Locating a given product of resistivity and mean free path among crystals that contain cobalt

To identify which of 15 crystals that contain cobalt had a product of resistivity and mean free path of 7.403 ×10⁻¹⁶ Ω m² within 0.300 ×10⁻¹⁶ Ω m², the candidates were calculated individually with PBEsol in VASP 6.6.1.

Values of the volume per atom for each candidate were available from earlier calculations and are listed in the following table.

| candidate | structure | volume per atom (Å³) |
|---|---|---|
| CoIr | P3m1 | 12.51 |
| Al3CoNiRu | P4mm | 12.12 |
| CoSn | P6/mmm | 16.39 |
| TiCoCuAg | P4mm | 13.47 |
| Co2NiRh | P3m1 | 11.40 |
| CoCu2Mo | P4mm | 12.06 |
| TiAlCo | I4mm | 13.25 |
| Co3Ag | P-6m2 | 12.05 |
| MnFe2Co | P3m1 | 9.91 |
| TiCoIr2 | P4mm | 13.52 |
| Al2CoCu | R3m | 12.99 |
| CoRu2W | P4/mmm | 13.05 |
| LaCo2Ge2 | I4/mmm | 16.54 |
| CoNiRu2 | Pmm2 | 11.97 |
| AlCo | NiAs type | 11.91 |

Earlier work on crystals that contain cobalt had shown a general tendency for a larger volume per atom to accompany a larger product of resistivity and mean free path, and the search followed this tendency.

The first candidate was MnFe2Co, whose product of resistivity and mean free path came out as 4.636 ×10⁻¹⁶ Ω m². Being too low, the result led to the choice of AlCo, a crystal with a larger volume per atom of 11.91 Å³, which yielded 7.594 ×10⁻¹⁶ Ω m². With this result the search was complete, as the crystal met the target.